Locating the biaxial strain in the (0001) plane at which CdHgTeS (P3m1) reaches a target mean nearest-neighbour distance

The target is a mean nearest-neighbour distance of 2.5989 Å for CdHgTeS (P3m1), with a tolerance of 0.0010 Å. We vary the biaxial strain in the (0001) plane and calculate each setting with PBEsol in Quantum ESPRESSO. Keep in mind that calculations can be run only at -0.8, 0, +0.8 and +1.6 %, so the answer has to be one of these settings.

The search begins at +0.8 %, with a result of 2.6117 Å. The result so far is too high, and stretching a crystal usually moves its atoms apart. On that basis the search continues with 0 %, which returns 2.6052 Å. A straight line through the last two runs reaches the target at about −0.78 %. The nearest available setting is −0.8 %, which gives 2.5990 Å. Since this is within the tolerance, we stop here.